Determination of the biaxial strain in the (11-20) plane that yields a target mean nearest-neighbour distance in CdTe (wurtzite)

We determine the biaxial strain in the (11-20) plane at which the mean nearest-neighbour distance of CdTe (wurtzite) reaches 2.8498 Å to within 0.0020 Å, using r2SCANh+SOC calculations performed with the unnamed code. In the present work, only the settings 0, +1, +2 and +3 % were accessible to calculation.

The search starts at 0 % and returns 2.8336 Å.
The value obtained so far is too low. Since stretching a crystal usually moves its atoms apart, the next run used +1 %, which gave 2.8398 Å.
A linear estimate from the last two runs gives about +2.6 %. The nearest setting that can be used is +3 %, yielding 2.8549 Å.
From a linear estimate through the last two points, the target is expected near +2.3 %. We therefore run at +2 %, the closest available setting, and obtain 2.8470 Å.
Although +2 % and +3 % are neighbouring settings whose results enclose the target of 2.8498 Å, both remain outside the tolerance. The search therefore ends without a match. The closest result, 2.8470 Å, belongs to +2 %, and interpolation suggests that the target would be reached at about +2.4 %.